Finding the pressure at which Al2GaSb2As (Imm2) reaches a target band gap

Which pressure gives Al2GaSb2As (Imm2) a band gap of 0.574 eV? We accept results within 0.005 eV. The calculations use GPAW with WC. Before these calculations, all structures had been relaxed with PBEsol. Only a fixed set of settings can be used. These are 0, 1.5, 3, 4.5 and 6 GPa.

We start at 0 GPa. The result is 0.502 eV. The first setting lies at the end of the range. Its value is too low. So the search continues on the one side that is left, with 3 GPa. This gives 0.564 eV.

The step helped, but too little. A run further on, at 6 GPa, gives 0.608 eV. Since the target falls between the results at 3 GPa and 6 GPa, we go to 4.5 GPa. There we obtain 0.588 eV. No setting meets the target. The target of 0.574 eV lies between the results for 3 GPa and 4.5 GPa, which are neighbours. Neither result is within the tolerance. The closest is 3 GPa, with 0.564 eV. A straight line between the two results reaches 0.574 eV at about 3.6 GPa.